# Share of Ge replaced by Si as a means of setting the lattice parameter c of Ba2MgInGe2 (Pmm2)

The question taken up next concerns Ba2MgInGe2 (Pmm2): which share of Ge replaced by Si gives it a lattice parameter c of 7.9683 Å, to within 0.0030 Å? It is settled by calculations with r2SCAN in the unnamed plane-wave code. Calculations are available at 0, 25, 50, 75 and 100 % and at no other settings.

The search opens with a run at 50 %, which gives 7.9832 Å. Too high as it stands, the result leaves open which direction to take, so a second calculation follows at 25 %. It yields 7.9994 Å. A straight line through the last two runs reaches the target at about 73 %. The nearest available setting is 75 %, which gives 7.9665 Å. The target of 7.9683 Å is thereby met within the tolerance, after three runs in all.

Gathered here, in the order of their execution, are all the runs described in this section.

\begin{tabular}{lr}
\hline
share replaced (\%) & c (Å) \\
\hline
50 & 7.9832 \\
25 & 7.9994 \\
75 & 7.9665 \\
\hline
\end{tabular}